### The biaxial strain in the (0001) plane required for a prescribed density in InHgPt (P3m1)

At which biaxial strain in the (0001) plane does InHgPt (P3m1) attain a density of 12.568 g/cm³ within 0.007 g/cm³? I address this question with CHGNet 0.3.0 in the chgnet package. Only the settings -3.6, -2.4, -1.2 and 0 % could be computed, so the answer has to be chosen from among them.

My first run, at 0 %, gives 12.422 g/cm³.

At this point my result was too low. It is known that stretching a crystal usually lowers its density, so the next setting I chose was -1.2 %, and it yielded 12.461 g/cm³.

Drawing a straight line through the two most recent results, I place the target at about -4.5 %. The calculation at -3.6 %, the closest setting available, yields 12.568 g/cm³.

This is close enough to 12.568 g/cm³ to meet the tolerance, and I stopped there.

Below, the runs appear in the order of their execution.

```
strain (%)	density (g/cm³)
0	12.422
-1.2	12.461
-3.6	12.568
```